I wanted to find out which of 10 crystals of space group I-4m2 had a band gap of 1.00 eV, within 0.10 eV. The candidates were calculated one at a time with HSE06@PBE in GPAW 26.7.0. The crystal structures used here had been relaxed beforehand with r2SCAN.

The table below gives the mean atomic mass of every candidate, which was known before the search.

```
candidate,mean atomic mass (u)
GeSnO4,42.6
ZrHfSiSnO8,45.4
AlIn2Sb3,103.7
AlGa2P3,43.2
CaMgNCl,28.5
AlGa2As3,65.2
CaZn2O3,36.5
NaLiBi2Te4,119.8
AlGa2SbAs2,73.0
AlGa2N3,34.7
```

Earlier results for crystals of space group I-4m2 showed that those with a higher mean atomic mass mostly had a smaller band gap, and this was used to guide the choice of candidates.

I started with CaMgNCl, which gave 2.49 eV. This was too high, so a crystal with a higher mean atomic mass was chosen next: AlGa2As3, whose mean atomic mass was 65.2 u. It gave 1.63 eV. Because the result was too high, the search turned to a higher mean atomic mass. AlGa2SbAs2, with a mean atomic mass of 73.0 u, gave 0.96 eV. The result was within the tolerance, so this crystal was the one looked for.